# Solving for the strain along [0001] under uniaxial stress at which CeGa2PbO6 (R32) reaches a target volume per atom

Task: find the strain along [0001] under uniaxial stress that brings the volume per atom of CeGa2PbO6 (R32) to 11.95 Å³. The result may deviate by 0.01 Å³. We compute with MACE-MPA-0 in MACE 0.3.16. The search is limited to the settings -2.25, -1.5, -0.75 and 0 %.

The search begins at 0 %. This gives 12.10 Å³. The value so far is too high. We know that stretching a crystal usually gives it more volume. The next setting is therefore −1.5 %. It gives 12.00 Å³.

From the last two runs, a straight line gives about −2.25 %. We take −2.25 %, the nearest setting. It returns 11.95 Å³. The result is close enough to 11.95 Å³. No further run is needed.

The table lists every run described above, in the order in which it was made.

| strain (%) | volume per atom (Å³) |
|---|---|
| 0 | 12.10 |
| −1.5 | 12.00 |
| −2.25 | 11.95 |